Screening crystals of space group R3m that contain sulfur by band gap

This exercise looks for a band gap of 4.2 eV, within 0.1 eV, among 8 crystals of space group R3m that contain sulfur. Candidates are run one after the other with PBE0 in the unnamed plane-wave code. These calculations start from structures relaxed with PBEsol.

The mean atomic mass needs no new calculation. Its values for all candidates are:

| candidate | mean atomic mass (u) |
|---|---|
| ZnCdSeS | 72.21 |
| ZnS | 48.72 |
| SnPbTeS | 121.39 |
| CrAgS2 | 56.00 |
| AgSbS2 | 73.44 |
| ScAgS2 | 54.24 |
| Zn5Te3S2 | 77.38 |
| Pb5Te2Se2S | 148.12 |

Among crystals of space group R3m that contain sulfur, a higher mean atomic mass has mostly gone with a smaller band gap in earlier results. The search uses this to choose candidates.

First we calculate AgSbS2: the band gap is 1.6 eV. This is too low, so the next candidate has a lower mean atomic mass: ZnS, with 48.72 u. It gives 4.2 eV. This crystal is the one that was looked for, and the search ends.